### Search over biaxial strain in the (0001) plane for a target volume per atom in ZnS (P6_3mc)

The aim is to find the biaxial strain in the (0001) plane at which the volume per atom of ZnS (P6_3mc) reaches 20.20 Å³, within 0.04 Å³. This is determined by calculations with PET-OMat-S in UPET. The runs are restricted to the settings 0, +1, +2 and +3 %.

The first run, at +2 %, gave 20.79 Å³. It is known that stretching a crystal usually gives it more volume. Because the current value is too high, 0 % was chosen next, and it yielded 20.20 Å³. This lies within the tolerance, and the search was completed.